The aim here is to find the share of Se replaced by Te for which WSe2 (P6_3/mmc) has a volume per atom of 23.89 Å³, within 0.20 Å³, using r2SCAN+rVV10 calculations in the unnamed code. Runs are limited to 0, 12.5, 62.5, 75 and 100 %, and no intermediate settings are available.

A first calculation is made at 100 % and gives 25.69 Å³. A value that is too high at the outermost setting leaves only one direction for the search. The next run therefore used 62.5 %, and the value obtained was 23.91 Å³. The deviation from the target is now within the tolerance. In all, two runs were made.